Selecting from crystals of two elements a crystal with a required minimum direct gap

The target is a minimum direct gap of 3.57 eV, within 0.30 eV, among 11 crystals of two elements. Calculations with r2SCAN0 in VASP were done for one candidate at a time. Prior to the calculations reported here, each structure was relaxed with HSE06+D3. Below is a table of the candidates with their mean atomic mass, which is already known.

| candidate | structure | mean atomic mass (u) |
|---|---|---|
| SnS2 | CdI2 type | 61 |
| CS2 | rutile | 25 |
| SiS2 | CdI2 type | 31 |
| CO2 | Pnma | 15 |
| CO2 | rutile | 15 |
| Se2C | P4_2/mnm | 57 |
| GaS | R-3m | 51 |
| CO2 | Pbcn | 15 |
| Te2C | rutile | 89 |
| Se2C | rutile | 57 |
| GaSe | R-3m | 74 |

Previous results indicate that, for crystals of two elements, those with a higher mean atomic mass tend to have a smaller minimum direct gap. I used this to select the candidates.

The calculation for CS2, the first candidate, gives 5.00 eV.

The value is above the target, so the next candidate has a higher mean atomic mass. This is SiS2 (31 u), which gives 3.88 eV.

As this is too high, a crystal with a higher mean atomic mass was needed, and Se2C (P4_2/mnm), at 57 u, gives 4.17 eV.

This is further from the target than before, despite the mean atomic mass of Se2C (P4_2/mnm), so the mean atomic mass alone cannot guide the search. I carried on nonetheless. Since the result is too high, I moved to SnS2, whose mean atomic mass is higher at 61 u, and this gives 3.76 eV.

The result is within the tolerance of the target, which means this is the crystal being looked for. The search took four runs.